The pressure at which the change in volume per atom of Zr3PbO4F6 (Fm-3m) attains -5.8 %, to within 0.3 %, is to be determined. For this purpose, calculations are carried out with PBEsol using Quantum ESPRESSO. The settings open to calculation are restricted to 4, 8, 12 and 16 GPa.

The search is begun at 16 GPa, where -7.5 % is obtained. A value that is too low was obtained in the first run, which used the end point of the range of settings. The remaining settings all lie on one side of it, and 12 GPa is taken next. It gives -5.9 %. Since this falls within the tolerance, the search is complete, two runs having been made.